At which biaxial strain in the (001) plane does the density of ZrTiV2Co4Si4 (Pm) come to 6.41 g/cm³, within 0.01 g/cm³? This was determined from PET-OMat-S calculations in UPET. Only the settings -2, -1, 0, +1 and +2 % are accessible in the present set of runs.

Our initial setting of 0 % gives 6.26 g/cm³. At this stage the result was too low. It is known that stretching a crystal usually lowers its density, so -1 % was chosen next, giving 6.34 g/cm³. A straight line through the last two runs reaches the target at about -1.9 %. The nearest available setting, -2 %, gives 6.41 g/cm³. Since this result is within the tolerance, no further runs were needed. In total, the search took three runs.